**Crystals that contain niobium with a prescribed density of states near the Fermi level**

Which of the 12 crystals that contain niobium has a density of states near the Fermi level of 1.457 states/eV per atom, within 0.050 states/eV per atom, is found by calculating candidates in turn with PBE in CP2K. The structures used here are those relaxed with PBEsol. The table below gives the known mean atomic mass of each candidate.

```
candidate,mean atomic mass (u)
TaNb (CsCl type),136.9
CaNb2PbO6 (P4mm),52.9
NbMoB4 (Pmmm),38.7
TiTaNbN3 (Imm2),60.6
Nb3V2N5 (Amm2),45.1
Nb2W5 (C2/m),157.9
Hf2TiNbSi4 (Pmmm),76.3
TaNb3 (Fm-3m),114.9
TaNbCo4 (F-43m),84.9
NbMoCN (P3m1),53.7
ZrHf2NbN4 (Cmmm),74.6
NbW2Ge6 (C222),99.6
```

In earlier results for crystals that contain niobium, the mean atomic mass and the density of states near the Fermi level mostly rise together: a higher mean atomic mass, a higher density of states near the Fermi level. This trend guides the search among the candidates.

NbW2Ge6 is calculated first and gives 0.329 states/eV per atom. Too low. Next is a crystal with a higher mean atomic mass, namely TaNb (136.9 u), which gives 1.444 states/eV per atom. This is the crystal that was looked for. The search took two runs.